Among 13 crystals of space group Pmma that contain oxygen, we want the one whose mean nearest-neighbour distance lies within 0.02 Å of 2.12 Å. We calculate the mean nearest-neighbour distance for one candidate at a time with rigid-ion Morse, using LAMMPS. The candidates and their known mean atomic mass are listed below.

| candidate | mean atomic mass (u) |
|---|---|
| Zr2TiSnO8 | 39.8 |
| SrCaSn2O6 | 46.1 |
| SiGeO4 | 27.5 |
| ZrSiO4 | 30.6 |
| TiSiO4 | 23.3 |
| ZrGeO4 | 38.0 |
| GeSnO4 | 42.6 |
| SnSiO4 | 35.1 |
| ZrSnO4 | 45.7 |
| MgZrAl2O6 | 26.5 |
| BaSrTi2O6 | 41.7 |
| BaSrZr2O6 | 50.3 |
| Sr2SiGeO6 | 37.2 |

Earlier results for crystals of space group Pmma that contain oxygen show that those with a higher mean atomic mass mostly have a larger mean nearest-neighbour distance. We use this to guide the choice of the next candidate.

We start with ZrSiO4. It gives 1.74 Å.

Since the value is too low, the next choice is ZrSnO4, whose mean atomic mass of 45.7 u is higher. It yields 2.06 Å.

According to a straight line through the two most recent results, the target corresponds to a mean atomic mass of about 48.5 u. The candidate closest to this value is BaSrZr2O6, with 50.3 u, and it produces 2.24 Å.

The last two results, joined by a straight line, indicate a mean atomic mass of about 47.2 u. The next candidate is therefore SrCaSn2O6, whose mean atomic mass of 46.1 u is closest, and the calculation gives 2.12 Å.

This crystal meets the target of 2.12 Å within the tolerance, so it is the one we were looking for, found after four runs.